### Searching among crystals of space group I-4 for a set value of formation energy

This search covers 12 crystals of space group I-4. The target is a formation energy of −3.46 eV/atom, within 0.07 eV/atom. r2SCAN calculations in VASP 6.6.1 are run for one candidate at a time.

The table below gives the volume per atom of each candidate, taken from earlier calculations.

| candidate | volume per atom (Å³) |
|---|---|
| AlGaAg2Se4 | 24.708 |
| HfZnCu2Se4 | 22.928 |
| ZnAg2SnS4 | 22.934 |
| Na2GaInS4 | 24.557 |
| ScTlAg2S4 | 24.900 |
| SnSiO4 | 17.880 |
| AlGaCu2Se4 | 21.720 |
| YAlIn2N4 | 14.709 |
| LiSiBS4 | 18.284 |
| LaScTaNbO8 | 12.508 |
| BeCuSn2As4 | 23.014 |
| In2HgSe4 | 29.452 |

Earlier results for crystals of space group I-4 show that those with a larger volume per atom mostly have a higher formation energy. This trend guides the choice of candidates.

The first candidate is AlGaCu2Se4. Its formation energy comes out as −0.67 eV/atom. The target is lower than this result. A candidate with a smaller volume per atom is therefore chosen. LaScTaNbO8, at 12.508 Å³, gives −3.42 eV/atom. This crystal meets the requirement. The search ends after two runs.